The task is to find, among 11 crystals of space group P-31m, a crystal with an elastic constant C12 of 137.1 GPa, within 6.0 GPa. Candidates are calculated one at a time with r2SCAN in the unnamed code.

For each candidate, the mean nearest-neighbour distance from previous calculations is given in the table below.

| candidate | mean nearest-neighbour distance (Å) |
|---|---|
| Mn2ZnO6 | 1.878 |
| Mn2N | 1.958 |
| Cr2N | 1.907 |
| Ni2Ir7 | 2.632 |
| Co7Ni2 | 2.461 |
| Mn2FeC6N6 | 1.362 |
| Fe7Ni2 | 2.491 |
| Mn2FeP6C6 | 1.711 |
| W2N | 2.068 |
| Mo2N | 2.068 |
| Ni2Rh7 | 2.622 |

As a guide, earlier data on crystals of space group P-31m show that the elastic constant C12 is mostly higher for those whose mean nearest-neighbour distance is larger. Candidate 1 is W2N, and the result is 210.5 GPa. Too high. Moving to a smaller mean nearest-neighbour distance, the next candidate is Mn2FeC6N6 (1.362 Å), with a result of 45.1 GPa. A linear estimate based on the last two results points to a mean nearest-neighbour distance of about 1.755 Å, and Mn2FeP6C6, the nearest remaining candidate at 1.711 Å, yields 59.5 GPa. With the result too low, the search turns to a larger mean nearest-neighbour distance. Mn2N, with 1.958 Å, gives 134.6 GPa. The search ends here, since this crystal meets the target within the tolerance.